Which crystal has an ionisation energy of 5.139 eV, within 0.030 eV? There are 8 films that contain indium to choose from. We calculate the ionisation energy for one at a time, with PBE+D3 in CP2K 2026.2. From earlier calculations, each candidate has a known band gap. The table gives them.

| candidate | crystal structure | film | band gap (eV) |
|---|---|---|---|
| GaInSbP(11-20) | R3m | 4.2 Å | 1.4 |
| Ga2In2AsPN2(11-20) | – | 8 Å, P at the surface | 0.6 |
| InSb(11-20) | wurtzite | 9.4 Å | 1.0 |
| GaIn2Sb3(010) | Imm2 | 13.5 Å | 0.3 |
| Ga2In2SbAsN2(11-20) | – | 8 Å, Sb at the surface | 0.4 |
| InP(10-10) | wurtzite | 14.4 Å | 0.9 |
| GaInAsN(11-20) | – | 8 Å, As at the surface | 0.6 |
| In3Sb2As(010) | Imm2 | 13.8 Å | 0.3 |

What do earlier results tell us? For films that contain indium, the ionisation energy is mostly higher when the band gap is larger. We pick candidates with this in mind.

For In3Sb2As(010), the first candidate, we get 4.527 eV. This is too low. So we pick a crystal with a larger band gap: InSb(11-20), with 1.0 eV. It gives 4.704 eV. Too low. We move to a larger band gap and choose GaInSbP(11-20) (1.4 eV). This gives 5.123 eV. So this is the crystal we wanted. The search took three runs.